Selecting one of the crystals that contain selenium by its effective hole mass

This section looks for an effective hole mass of 0.893 mₑ among 14 crystals that contain selenium, with a tolerance of 0.030 mₑ. Calculations use LAK in VASP 6.6.1 and are done one by one. Structures were taken from an earlier relaxation with r2SCAN.

The following table gives the band gap of every candidate. The values come from earlier calculations.

```
candidate          band gap (eV)
CsLaSe2 (R-3m)               2.6
Mg6Te4SeS (Cm)               1.0
ZnCd5Se5S (Cm)               1.5
BaHgGeSe4 (Ama2)             1.8
Mg8Te7Se (Pmm2)              3.1
MnSe2O6 (P2_1/c)             2.0
Pb6Te5Se (P-3m1)             1.2
HfSe2 (Pca2_1)               1.3
Cd6SeS5 (P3m1)               1.6
Tl3SeO4F (I4/mcm)            3.5
MgZnSe2 (Cm)                 3.0
Cd2PbTe2Se (Cm)              1.6
AlAgSeS (R3m)                0.4
SnPb4Se2S3 (I4mm)            0.4
```

Among crystals that contain selenium, earlier results link a larger band gap to a larger effective hole mass in most cases. We use this to choose. A first calculation on MgZnSe2 gives 0.503 mₑ. This is too low. A crystal with a larger band gap is next: Tl3SeO4F, with 3.5 eV. It gives 0.880 mₑ. This is the crystal sought. The search ends after two runs.